Selecting the biaxial strain in the (0001) plane for a given mean nearest-neighbour distance in Si5GeN8 (R-3m)

At which biaxial strain in the (0001) plane does the mean nearest-neighbour distance of Si5GeN8 (R-3m) come to 1.8209 Å, within a tolerance of 0.0020 Å? Calculations with PET-OMat-S+D3(BJ), carried out in UPET 0.3.1, are used to answer this. Runs were possible at -1.5, -0.75, 0, +0.75 and +1.5 % only, and the discussion below is confined to these settings.

The search begins at 0 %, where the result is 1.8135 Å. At +1.5 %, the calculation gives 1.8312 Å. This setting was selected because the preceding value was too low and because stretching a crystal usually moves its atoms apart. From the last two runs, a linear estimate gives about +0.63 %. Of the available settings, +0.75 % lies closest, and it yields 1.8222 Å. This is sufficiently close to the target value of 1.8209 Å, and the search ends here.